Finding the pressure that gives Y2AlIn2N5 (Imm2) a set lattice parameter c

At which pressure does the lattice parameter c of Y2AlIn2N5 (Imm2) reach 16.006 Å, within 0.010 Å? PET-MAD-S 1.6 calculations in UPET answer this. Runs can be done only at 0, 3, 6 and 9 GPa.

The first run, at 9 GPa, gives 15.978 Å.

The current result is too low. Because pressure usually shortens the lattice parameters, the step goes to 6 GPa. It gives 16.049 Å. The target 16.006 Å is bracketed by the neighbouring settings 6 GPa and 9 GPa, but neither result is close enough, so the search stops without a hit. 9 GPa is closest at 15.978 Å. Interpolating linearly yields about 7.8 GPa.